### Al2O3 (R3m): setting the maximum zone-centre phonon frequency without LO shift by strain along [0001] under uniaxial stress

The question is which strain along [0001] under uniaxial stress brings the maximum zone-centre phonon frequency without LO shift of Al2O3 (R3m) to 830.0 cm⁻¹, within 2.0 cm⁻¹. Calculations with PBEsol in VASP answer it. The set of possible settings is limited to -2.4, -1.2, 0, +1.2 and +2.4 %.

The search starts at 0 %. The result is 847.5 cm⁻¹. Too high. A probe at +2.4 % is needed to find the direction. It yields 861.6 cm⁻¹. A straight line through the last two runs reaches the target near −3.0 %. The nearest available setting is −2.4 %. It gives 829.8 cm⁻¹. This meets the target of 830.0 cm⁻¹ within the tolerance. The search stops after three runs.